Which of 17 crystals of four elements has a density of 5.284 g/cm³, within 0.200 g/cm³? The density is calculated with LDA+U in SIESTA 5.4.2, one candidate at a time. Already known for every candidate is its mean atomic mass, given here.

| candidate | structure | mean atomic mass (u) |
|---|---|---|
| CrW2MoO12 | Amm2 | 44.23 |
| Zr2HfTiO8 | C222 | 44.73 |
| ZrHfTi6O16 | Pmmm | 33.87 |
| Ba2TiSnO6 | Fm-3m | 53.72 |
| Ti2SnPb3O9 | Cmmm | 65.34 |
| AlInCu2S4 | P-3m1 | 49.64 |
| TiSiSn2O8 | P-1 | 36.78 |
| Hf2TiPb3O9 | Pm | 78.03 |
| Sr2NiPtO6 | P-3m1 | 52.50 |
| CaMgC2O6 | R-3 | 18.44 |
| ScInCu2O4 | P-3m1 | 43.86 |
| Sr3Ti2SnO9 | Cmmm | 41.42 |
| Ba2TiSnO6 | P4/mmm | 53.72 |
| NbVBi2O8 | I-4m2 | 57.48 |
| SrTi2SnO6 | P4/mmm | 39.81 |
| Ca2TiPbO6 | I4/m | 43.12 |
| TiGeSn2O8 | Cmm2 | 40.49 |

Earlier results for crystals of four elements show that those with a higher mean atomic mass mostly have a higher density. This guides the choice.

The first candidate is Ti2SnPb3O9, and its density comes out as 8.676 g/cm³. That is too high, so a crystal with a lower mean atomic mass is next: TiSiSn2O8, whose mean atomic mass is 36.78 u. It gives 5.846 g/cm³. From the last two results, a straight line points to a mean atomic mass near 31.11 u. Running ZrHfTi6O16, at 33.87 u, gives 5.202 g/cm³. The search ends here, after three runs: this crystal meets the target, 5.284 g/cm³.